Nb3Si (Pm-3n): choosing the pressure to reach a given mean nearest-neighbour distance

Calculations with UPET at the PET-OMAD-S level were used to find the pressure for which the mean nearest-neighbour distance of Nb3Si (Pm-3n) lies within 0.002 Å of 2.567 Å. I could run the calculations only at the following settings: 0, 2, 4, 6 and 8 GPa.

At 6 GPa, the first calculation yielded 2.576 Å. The last result was too high, and because pressure usually brings the atoms closer together, the following run used 8 GPa. It returned 2.568 Å. With this value inside the tolerance, I ended the search, having made two runs.